**Which strain along [001] under uniaxial stress gives GaAs (zinc blende) the wanted minimum direct gap**

For GaAs (zinc blende), the strain along [001] under uniaxial stress is varied until the minimum direct gap comes within 0.020 eV of 0.931 eV. All runs use r2SCAN in VASP. The choice of setting is limited to 0, +1.5, +3 and +4.5 %.

Starting at +3 % gives a value of 0.745 eV.

The value lies below the target. A second point is needed. At +1.5 %, the result is 0.846 eV.

By a straight line through the last two results, the target lies at about +0.2 %. 0 % is the nearest setting that can be used. It gives 0.938 eV.

The result meets the target within the tolerance. No further runs are needed.